# A screen of crystals of space group R-3m by minimum direct gap

To find which of 12 crystals of space group R-3m reached a minimum direct gap of 2.750 eV, within 0.090 eV, candidates were calculated singly with LDA in Quantum ESPRESSO. All crystal structures had been relaxed beforehand using PBEsol.

Before the search, the mean atomic mass was on hand for all candidates:

| candidate | mean atomic mass (u) |
|---|---|
| CsNaH2 | 39 |
| Zn2Al3InO8 | 32 |
| KLaSe2 | 84 |
| CsAgH2 | 61 |
| YSc2Ga2N5 | 39 |
| CsKH2 | 44 |
| ScGaN2 | 36 |
| GaAlN2 | 31 |
| NaLaSe2 | 80 |
| Mg6As3P | 40 |
| Sr2BrN | 67 |
| SrCN2 | 32 |

Among crystals of space group R-3m, a higher mean atomic mass had mostly gone together with a smaller minimum direct gap in earlier results. The search made use of this. NaLaSe2 was calculated first. Its minimum direct gap came to 2.538 eV. Too low, and the search moved to a lower mean atomic mass, choosing Sr2BrN (67 u), which gave 1.817 eV. Contrary to the rule of thumb, Sr2BrN took the value further from the target. The mean atomic mass alone did not decide the outcome, and the search continued. With the result too low, the next pick was CsKH2, whose mean atomic mass was lower at 44 u. It gave 2.187 eV. With the result too low, the next pick was Zn2Al3InO8, whose mean atomic mass was lower at 32 u. It gave 2.905 eV. According to a linear estimate, the target corresponded to a mean atomic mass of about 35 u. The best match left was ScGaN2, at 36 u, giving 2.788 eV. With that result, the search had found its crystal after five runs.